We look among 13 crystals that contain hafnium for one with a formation energy of −0.661 eV/atom, to within 0.100 eV/atom. Each candidate is calculated separately with PBE in Quantum ESPRESSO.

For each candidate we already have the mean nearest-neighbour distance from previous calculations, as listed here:

| candidate | structure | mean nearest-neighbour distance (Å) |
|---|---|---|
| HfWC2 | P-6m2 | 2.155 |
| Na3HfF8 | Cmcm | 2.089 |
| Li2HfWS6 | R3 | 2.385 |
| Li2HfMoO6 | C2 | 1.968 |
| ZrHfC2 | P4/mmm | 2.340 |
| HfWSiC | R3m | 2.298 |
| ZrHf4N5 | I4/mmm | 2.265 |
| Zr3Hf2O10 | R-3m | 2.206 |
| ZrHfTiNi3Sn3 | Cm | 2.598 |
| HfTi5CN5 | Cm | 2.111 |
| Hf3TiN4 | Pm-3m | 2.243 |
| MgHf2O5 | Cmcm | 2.031 |
| Hf2NiPtGe2 | P-4m2 | 2.583 |

For crystals that contain hafnium, previous results indicate that the formation energy mostly rises with the mean nearest-neighbour distance: a larger mean nearest-neighbour distance tends to mean a higher formation energy. The choice of candidate follows this trend.

The first candidate is Na3HfF8, and its formation energy comes out at −2.974 eV/atom. To bring the value up toward the target, we try a larger mean nearest-neighbour distance. Hf2NiPtGe2, at 2.583 Å, gives −0.835 eV/atom. Since the value is too low, the next choice is ZrHfTiNi3Sn3, whose mean nearest-neighbour distance of 2.598 Å is larger. It yields −0.603 eV/atom. That meets the requirement, and this crystal is the one the search was after. The search took three runs.